Worked example: the share of P replaced by As at which Mg3P2 (Pn-3m) reaches a given density

At what share of P replaced by As does the density of Mg3P2 (Pn-3m) reach 2.4 g/cm³, to within 0.1 g/cm³? We answer this with calculations using PBEsol in VASP. The calculations can be carried out only at the following settings: 0, 25, 50, 75 and 100 %.

Starting at 100 %, the result is 3.2 g/cm³. The opening run, at an extreme setting, gave too high a value. That leaves settings on a single side. Next is 50 %, with a result of 2.7 g/cm³. Drawing a straight line through the two most recent results, we expect the target near 20 %. We therefore run at 25 %, the closest setting to hand, and obtain 2.4 g/cm³. This meets the target of 2.4 g/cm³ within the tolerance, and the search ends after three runs.